### Exercise: finding a target elastic constant C33 among crystals that contain lanthanum

The task is to find, among 12 crystals that contain lanthanum, one with an elastic constant C33 of 292.44 GPa within 9.00 GPa. Candidates are calculated one after another using PET-OMat-S in UPET 0.3.1.

The table below lists the volume per atom of every candidate, taken from earlier calculations.

```
candidate  structure  volume per atom (Å³)
LaAl3Ni         I4mm                 19.33
LaCo2Si         R-3m                 17.44
LaY2           P-6m2                 34.40
La2AlAg5        R-3m                 22.77
LaPd3Pt2      P6/mmm                 18.91
La2CoSiO6     P4/mmm                 11.20
CaLaIn2       I4/mmm                 30.00
La2AlBO6      P4/mmm                 10.34
La2TeS2        P-3m1                 30.55
NaLaCu10      P6/mmm                 15.20
LaRhSn3         I4mm                 25.61
LaMnPb2       I4/mmm                 27.74
```

Earlier results for crystals that contain lanthanum show that those with a larger volume per atom mostly have a lower elastic constant C33, and we use this to guide the choice. The first candidate is LaY2, whose elastic constant C33 comes out at 58.63 GPa. This is too low, so the next candidate should have a smaller volume per atom: NaLaCu10, with 15.20 Å³. It gives 166.40 GPa. Since the value is too low, we try La2AlBO6, whose volume per atom is smaller at 10.34 Å³. The result is 318.64 GPa. A straight line through the last two results puts the target at a volume per atom of about 11.18 Å³. Of the remaining candidates, La2CoSiO6 comes nearest (11.20 Å³), and it gives 289.58 GPa. The target of 292.44 GPa is met within the tolerance, so this is the crystal we wanted.